Goal for TiSe2 (CdI2 type): find the biaxial strain in the (0001) plane that gives a mean nearest-neighbour distance of 2.5004 Å, to within 0.0008 Å. Runs are done in CP2K at the LDA level. Runs can be done only at -2.4, -1.6, -0.8 and 0 %.

The first setting tried is −0.8 %, which gives 2.5104 Å. So far the value is too high. Known from physics: stretching a crystal usually moves its atoms apart. Next run uses −1.6 % and gives 2.5054 Å. The last two runs, joined by a straight line, put the target near −2.40 %. Next is −2.4 %, the nearest available, with 2.5004 Å. Target reached, and the search ends after three runs.